## Search among crystals of space group R-3 for a target band gap

Which of 13 crystals of space group R-3 has a band gap of 1.55 eV, within 0.20 eV? The band gap is calculated one candidate at a time with rSCAN in VASP 6.6.1. All structures had first been relaxed using PBE.

We already have the mean atomic mass for every candidate, as follows.

| candidate | mean atomic mass (u) |
|---|---|
| Li2NbSbO6 | 32 |
| Ba2CdB6O12 | 31 |
| Rb2LiOs2O6 | 59 |
| CaLi2Si2O6 | 19 |
| La2AlNiO6 | 46 |
| Na2ReMoO6 | 42 |
| Ba2LaIrO6 | 70 |
| Li2MgSi2O6 | 17 |
| La2WS6 | 73 |
| MgCu2Si2O6 | 28 |
| Na2Ca6BiSbO12 | 37 |
| Ag2ReMoO6 | 59 |
| Li2HgSi2O6 | 33 |

For crystals of space group R-3, a higher mean atomic mass mostly goes with a smaller band gap. The choice of candidate follows this.

The search begins with CaLi2Si2O6. The calculated band gap is 3.73 eV. Too high. Next is Na2ReMoO6, whose mean atomic mass is higher at 42 u. The result is 0.00 eV. Drawing a straight line through the last two results gives a mean atomic mass near 32 u. Next is Li2NbSbO6, with 32 u. It gives 3.04 eV. Linear estimate: a mean atomic mass of about 37 u. Nearest candidate left: Na2Ca6BiSbO12, with 37 u. Result: 2.44 eV. The search ends without a match. Based on the results so far and the search rule, the wanted crystal should have a mean atomic mass between 37 u and 42 u. No untried candidate falls in that range. The closest result was for Na2Ca6BiSbO12, at 2.44 eV.